The task was to find a crystal with a maximum gap near the Fermi level of 1.34 eV, within 0.10 eV, among 12 point defects in crystals that contain germanium. Calculations used r2SCAN+rVV10 in the unnamed plane-wave code, one crystal after another.

Earlier work had computed the distance to the site's neighbours for all candidates. The values follow.

```
candidate     crystal structure                      defect  mean distance to neighbours (Å)
ZnGeO3                      R-3  Si-doped, cell of 40 atoms                             1.80
GeO2                       Pbcn  Li-doped, cell of 24 atoms                             1.99
Ge3I5Br                    P3m1                    16.7% In                             3.09
Sc2Ge2Te5                 P-3m1  Sn-doped, cell of 36 atoms                             3.09
GeS                        Pnma  Sb-doped, cell of 32 atoms                             2.61
PdGeS3                     C2/m                    16.7% Pt                             2.33
GeSb2Te3S                   R3m  Bi-doped, cell of 28 atoms                             2.99
Si5GeN8                      Pm   O-doped, cell of 42 atoms                             1.81
Al6Ge5                     R-3c  Si-doped, cell of 66 atoms                             2.57
BaSr2MgGe2O8              P-3m1   N-doped, cell of 28 atoms                             1.79
ZnAg2GeTe4                  I-4  Si-doped, cell of 32 atoms                             2.54
ZnCu2GeS4                 I-42m  Si-doped, cell of 40 atoms                             2.15
```

Earlier results for point defects in crystals that contain germanium showed a pattern. Those with a larger distance to the site's neighbours mostly had a smaller maximum gap near the Fermi level. This guided the choice.

The search began with Sb-doped GeS, which gave 0.78 eV.

The value fell short, so we moved to a smaller distance to the site's neighbours. PdGeS3 with 16.7% Pt, at 2.33 Å, gave 1.33 eV.

This was the crystal we were looking for. The search stopped.